For Cu3AsS4 (P-43m), we look for the biaxial strain in the (001) plane that gives a volume per atom of 18.28 Å³ within 0.02 Å³. Each run is a calculation with r2SCAN in the unnamed plane-wave code. Runs are available at 0, +0.8, +1.6 and +2.4 % and at no other settings.

We begin at 0 % and obtain 18.18 Å³. Because the current value is too low and stretching a crystal usually gives it more volume, the setting is moved accordingly. The run at +1.6 % gives 18.39 Å³. From the last two runs, a linear estimate gives about +0.76 %. The next run is made at +0.8 %, the setting closest to it, with the result 18.29 Å³. With this value the target of 18.28 Å³ is met within the tolerance, and the search is finished.